For 10 crystals of space group R-3c, the aim was to find one with a minimum direct gap of 5.6 eV, within 0.1 eV. The minimum direct gap was obtained one candidate at a time, with LDA in GPAW.

The volume per atom of each candidate is known from earlier calculations and is listed below.

| candidate | volume per atom (Å³) |
|---|---|
| In2O3 | 12.313 |
| Al2S3 | 16.751 |
| MgSiO3 | 10.104 |
| CaCO3 | 11.647 |
| Al2O3 | 8.411 |
| AlInO3 | 9.700 |
| Ga2O3 | 9.694 |
| MgCO3 | 8.927 |
| GaBO3 | 8.500 |
| MgGeO3 | 10.474 |

Among crystals of space group R-3c, earlier results indicate that the minimum direct gap is mostly smaller where the volume per atom is larger. This served as a guide in the search.

The first calculation was done for CaCO3 and gave a minimum direct gap of 5.1 eV.

Too low, so the search moved to a smaller volume per atom, choosing MgGeO3 at 10.474 Å³. It gave 2.4 eV.

Against the rule of thumb, MgGeO3 took the result further from the target. Evidently the volume per atom is not the only thing that matters, and the search went on. To bring the result up, Al2O3 was taken next, as its volume per atom of 8.411 Å³ is smaller. It gave 6.3 eV.

A straight line through the last two results puts the target at a volume per atom of about 8.781 Å³. Of the candidates left, MgCO3 comes nearest (8.927 Å³), and it gave 5.6 eV.

This lies within the tolerance, and the search was stopped after four runs, with this crystal as the result.